To find out which pressure gives ZrGeO4 (Cmmm) a lattice parameter a of 6.586 Å, within 0.004 Å, we carry out a series of PW91 calculations in Quantum ESPRESSO. Calculations are available only at the following settings: 0, 1.5, 3, 4.5 and 6 GPa.

A first calculation at 0 GPa yields 6.598 Å. The value so far is too high. Since pressure usually shortens the lattice parameters, the next setting to try is 1.5 GPa, which gives 6.580 Å. Neither 0 GPa nor 1.5 GPa gives a result within the tolerance, although the target of 6.586 Å lies between their results. Since they are neighbouring settings, there is nothing left to try. We report 1.5 GPa as the closest, with 6.580 Å, and note that a straight line between the two results reaches the target near 1.0 GPa.